We are looking for a band gap of 0.567 eV, within 0.100 eV, among 12 crystals that contain zinc. The band gap is calculated for one crystal at a time, with LDA in Quantum ESPRESSO. Keep in mind that the geometries come from an earlier relaxation with PBEsol.

Each candidate's mean atomic mass is known in advance and listed here.

| candidate | structure | mean atomic mass (u) |
|---|---|---|
| HfZn2 | cubic Laves | 103 |
| Li2ZnO2 | P-3m1 | 22 |
| Mg2ZnN2 | I4/mmm | 28 |
| Zn6Te5Se | P3m1 | 92 |
| MgZn3O4 | Cm | 36 |
| ZnBe2N2 | P-3m1 | 22 |
| Mg2ZnCdS4 | Pm | 44 |
| Zn2SeS | P-4m2 | 60 |
| LiZnN | half-Heusler | 29 |
| ZnS | wurtzite | 49 |
| ZnFe2Ni3 | P4/mmm | 59 |
| Zn3HgSeS3 | P3m1 | 71 |

This trend holds for crystals that contain zinc in earlier results: a higher mean atomic mass mostly comes with a smaller band gap. It helps us decide which candidate to try.

First up is ZnBe2N2, with a result of 3.343 eV.

Since the result exceeds the target, the next candidate has a higher mean atomic mass. This is Zn6Te5Se (92 u), which gives 0.619 eV.

This crystal meets the target, and we have found it after two runs.